The aim is to find the biaxial strain in the (10-10) plane at which CdSe (wurtzite) has a mean nearest-neighbour distance of 2.6432 Å to within 0.0008 Å. Each run is a PBEsol calculation in VASP. Calculations are available only at -1, 0, +1 and +2 %.

The search begins at 0 %, with a result of 2.6364 Å.
The search moves to +1 %, because the value is too low and stretching a crystal usually moves its atoms apart. The result there is 2.6396 Å.
A straight line through the last two results puts the target near +2.1 %. We run the nearest available setting, +2 %, and get 2.6434 Å.
This meets the target within the tolerance, which ends the search.